# Screening of crystals that contain titanium for a given formation energy

We screen 13 crystals that contain titanium for a formation energy of -2.745 eV/atom, with a tolerance of 0.100 eV/atom. Each calculation uses PBE in CP2K and treats a single candidate.

Previous calculations provide the volume per atom for all candidates. The table below collects them.

```
candidate	structure	volume per atom (Å³)
Ti3Si3S2O2	C2	14.7
SrHfTiSnO6	F-43m	13.2
Ti3W	R-3m	16.6
YTi2NbO8	I-4	11.2
Ti2Si3Ge	Amm2	14.9
Ti2GaSeS2	C2	17.2
Ti3Pt	Pm-3n	16.1
Ti3Co3SiGe2	P-6	13.5
TiAl2BiO6	R3	10.7
CaLa2TiO6	P2_1/c	13.9
TiNbCN	P4/mmm	10.5
BaCaTi2O6	P4/mmm	12.5
HfTi2TaSi4	Pmmm	15.8
```

The choice of candidates follows a trend in earlier results for crystals that contain titanium. There, a larger volume per atom mostly comes with a higher formation energy. YTi2NbO8 is calculated first. The result is -3.008 eV/atom. Since the value is below the target, we try SrHfTiSnO6, with a larger volume per atom of 13.2 Å³. This gives -2.812 eV/atom. The target, -2.745 eV/atom, is thus met by this crystal. In total the search took two runs.